Calculations with PBE in GPAW 26.7.0 determine the biaxial strain in the (001) plane that brings the strain normal to the plane of AlCo (CsCl type) to 2.201 % within 0.200 %. Of all settings, only -2, -1, +1 and +2 % can be used for runs.

At +1 %: -0.786 %. As a crystal that is stretched in a plane usually gets thinner across it, a value that is too low points to -2 %. That run gives 2.208 %. The search is complete after two runs, as this result lies within tolerance.